Determination of the thickness of a hydrogen-capped film with (110) faces that gives SiGe (zinc blende) the required band gap

This section describes a search for the thickness of a hydrogen-capped film with (110) faces that brings the band gap of SiGe (zinc blende) to 1.549 eV, within 0.050 eV. All runs use HSE06@PBE in GPAW. The crystal structures used in these calculations had previously been relaxed with r2SCAN. Runs can be carried out at 3.9, 7.8, 11.7 and 15.7 Å only.

The first run, at 3.9 Å, gives 2.863 eV. With the first run placed at the limit of the range and its value above the target, the choice of direction is fixed. The workflow proceeds to 11.7 Å, for which the result is 1.570 eV. This is sufficiently close to 1.549 eV, and the search concludes at this point.